# Locating a crystal with a chosen density among crystals of space group I4/mmm

Our target is a density of 2.70 g/cm³, within 0.20 g/cm³, among 9 crystals of space group I4/mmm. Candidates are calculated one at a time with PBE in VASP 6.6.1. Below, the candidates are listed together with their known mean atomic mass.

```
candidate,mean atomic mass (u)
HfTa4F,153.5
SrMg3O4,28.1
Sb2Se3,96.1
Na2GaCl3,37.0
Be5H,7.7
Si2NF2,21.6
KTmI4,119.3
Ga4P,62.0
NbH8,11.2
```

Among crystals of space group I4/mmm, a higher mean atomic mass has mostly gone together with a higher density in earlier results. This trend guides which candidate we try next.

The first candidate is Ga4P, with a density of 5.17 g/cm³.

The value lies above the target, so we move to Si2NF2, whose lower mean atomic mass of 21.6 u should help. It gives 2.86 g/cm³.

This is close enough to 2.70 g/cm³ to satisfy the tolerance, and we take this crystal as the result.